Finding a target surface energy within films with (11-20) faces

Here I try to find, out of 11 films with (11-20) faces, one whose surface energy is 1.815 J/m² within 0.060 J/m². Each candidate is calculated separately with PBEsol in Quantum ESPRESSO 7.5.

The mean nearest-neighbour distance of each candidate is known from earlier calculations and is listed below.

<table>
<tr><th>candidate</th><th>crystal structure</th><th>film</th><th>mean nearest-neighbour distance (Å)</th></tr>
<tr><td>InAlN2(11-20)</td><td>R3m</td><td>6.6 Å</td><td>1.900</td></tr>
<tr><td>LaYO3(11-20)</td><td>P3m1</td><td>7.6 Å</td><td>2.209</td></tr>
<tr><td>Pb5Te2S3(11-20)</td><td>R-3m</td><td>8.6 Å</td><td>2.821</td></tr>
<tr><td>In2SbP(11-20)</td><td>R-3m</td><td>3.9 Å</td><td>2.609</td></tr>
<tr><td>PtTeSe(11-20)</td><td>P3m1</td><td>5.9 Å</td><td>2.511</td></tr>
<tr><td>InCuO2(11-20)</td><td>P6_3/mmc</td><td>6.6 Å</td><td>1.889</td></tr>
<tr><td>ZnCdHgSe3(11-20)</td><td>P3m1</td><td>4.2 Å</td><td>2.473</td></tr>
<tr><td>PdTeSe(11-20)</td><td>P3m1</td><td>9.8 Å</td><td>2.510</td></tr>
<tr><td>TiAs(11-20)</td><td>NiAs type</td><td>7.2 Å</td><td>2.500</td></tr>
<tr><td>ZnS(11-20)</td><td>R3m</td><td>5.7 Å</td><td>2.262</td></tr>
<tr><td>TiN(11-20)</td><td>WC type</td><td>8.6 Å</td><td>2.029</td></tr>
</table>

For films with (11-20) faces, a larger mean nearest-neighbour distance has mostly gone with a lower surface energy in earlier results, and this guided my choice. I start with PdTeSe(11-20), whose surface energy comes out at 0.771 J/m². The result is too low. I move to a smaller mean nearest-neighbour distance and try TiN(11-20) (2.029 Å), which gives 2.562 J/m². A straight line through the last two results puts the target at a mean nearest-neighbour distance of about 2.230 Å. Of the remaining candidates, LaYO3(11-20) comes nearest (2.209 Å), and it gives 1.150 J/m². The search ends here with no match. Judging by what I have computed and by the rule I followed, the mean nearest-neighbour distance should lie between 2.029 Å and 2.209 Å. Among the candidates I have not yet tried, none lies there. Of all the crystals I did compute, LaYO3(11-20) came closest, with 1.150 J/m².